Finding the biaxial strain in the (10-10) plane that gives NiPd (WC type) the wanted volume per atom

To find out at which biaxial strain in the (10-10) plane the volume per atom of NiPd (WC type) equals 13.603 Å³ within 0.020 Å³, a series of PBE runs was made in GPAW 26.7.0. Runs exist for -1.5, -0.75, 0, +0.75 and +1.5 % and for no other settings.

The first run, at 0 %, gives 13.407 Å³.

So far the result is too low. We know that stretching a crystal usually gives it more volume, so the search moves to +0.75 %. That run gives 13.499 Å³.

Drawing a straight line through the last two results puts the target near +1.60 %. The nearest setting we can use is +1.5 %, with a result of 13.595 Å³.

This lands within the tolerance around the target of 13.603 Å³, so no further runs are needed.